This section describes a search for the biaxial strain in the (001) plane that brings the band gap of ScGaN2 (C2/m) to 0.967 eV, with a tolerance of 0.007 eV. All runs use LDA in CP2K. The available settings are limited to 0, +1, +2 and +3 %, and no runs are possible at other values.

The first run is made at 0 % and gives 1.108 eV. With the first run made at a limit of the range and its value too high, settings on only one side are left for consideration. +1 % is selected next. The result is 1.050 eV.

The last two runs are joined by a straight line, which meets the target at roughly +2.4 %. A run at +2 %, the nearest available setting, yields 1.002 eV. A straight line through the last two runs reaches the target at about +2.7 %. The nearest available setting, +3 %, is used next and gives 0.965 eV. This is within the tolerance around the target of 0.967 eV, and the search is ended after four runs.